Which biaxial strain in the (0001) plane brings the in-plane stress of In4Sb3P (P3m1) to 1.418 GPa, give or take 0.200 GPa? The calculations below, done with PBEsol in Quantum ESPRESSO, settle it. Settings other than -1.6, -0.8, +0.8 and +1.6 % could not be run, so only those values are covered.

Starting at -0.8 %, the result is -0.790 GPa.

So far the result is too low, and more stretching needs more tensile stress. That points to +1.6 %, and running it gave 1.457 GPa.

That is within tolerance of the target, so the search stops here.